We look for the share of Zr replaced by V at which ZrB2 (P6/mmm) has a longitudinal speed of sound of 9.55 km/s. A difference of 0.06 km/s is allowed. The runs use PET-OMAD-S in UPET. We can only run the calculation at 0, 33.3, 66.7 and 100 %. No other settings are available.

We start at 33.3 %. The result is 9.35 km/s. The value is too low. We do not yet know the direction, so a second run is made at 0 %. The result is 8.88 km/s. The direction was wrong. We turn around and try 66.7 %. It gives 9.67 km/s. No setting meets the target. The target of 9.55 km/s lies between the results for 33.3 % and 66.7 %, which are neighbours. Neither result is within the tolerance. The closest is 66.7 %, with 9.67 km/s. A straight line between the two results reaches 9.55 km/s at about 54 %.